The question was at which biaxial strain in the (001) plane the basal-plane phonon-limited resistivity at 300 K of Ta (bcc) reached 13.7 μΩ cm, within 0.1 μΩ cm. It was answered with r2SCAN calculations in the unnamed plane-wave code. Runs were available for -1.5, -0.75, +0.75 and +1.5 %, and only for these.

A first run was made at +0.75 %. It gave 14.9 μΩ cm.

Since the result was too high and a single run gave no direction, a second run followed at +1.5 %. The result was 15.8 μΩ cm.

A linear estimate from the last two runs put the target at about -0.25 %. The run was made at -0.75 %, the closest setting available, and gave 13.9 μΩ cm.

Since the last step had not gone far enough, the search continued to -1.5 %. The result was 13.6 μΩ cm.

With this the target of 13.7 μΩ cm was met within the tolerance, and the search stopped.